The shear strain between [11-20] and [0001] required for the mean nearest-neighbour distance of Al3GaO6 (R3) to reach 1.8741 Å, within a tolerance of 0.0009 Å, is located by a series of MACE-MPA-0 runs in MACE. No settings other than 0, +1.8, +3.6 and +5.4 % were available for the calculations.

The first run, at 0 %, gives 1.8840 Å. The value from the first run at an extreme setting was found to be too high, which left settings on one side only. +1.8 % was taken next and gave 1.8808 Å.

A straight line through the last two runs reaches the target at about +5.6 %. The nearest available setting, +5.4 %, gives 1.8724 Å. A setting between +1.8 % and +5.4 %, where the target is bracketed, is tried next: at +3.6 %, 1.8768 Å is obtained. No setting meets the tolerance. The neighbouring settings +3.6 % and +5.4 % give results either side of the target of 1.8741 Å, but neither lies close enough. The nearer is +5.4 %, with 1.8724 Å, and a straight line between the two results reaches 1.8741 Å at about +4.7 %.

All runs described above are listed in the table below in the order in which they were performed.

| strain (%) | mean nearest-neighbour distance (Å) |
|---|---|
| 0 | 1.8840 |
| 1.8 | 1.8808 |
| 5.4 | 1.8724 |
| 3.6 | 1.8768 |